NiCu2Ag3Sn2 (R3m): adjusting pressure to obtain a required change in volume per atom

For NiCu2Ag3Sn2 (R3m), the question is which pressure yields a change in volume per atom of −4.03 %, within 0.40 %. The answer is sought through PET-OMat-S calculations performed with UPET 0.3.1. The runs were restricted to 4, 8, 12 and 16 GPa, and no other settings can be evaluated.

At 8 GPa, the initial calculation yields −6.82 %. Since the value is too low and the direction is not yet known, 4 GPa is tried next. The result is −3.79 %. This meets the target within the tolerance. The search concludes after two runs. An interpolation between the runs places the exact value of −4.03 % at approximately 4.32 GPa.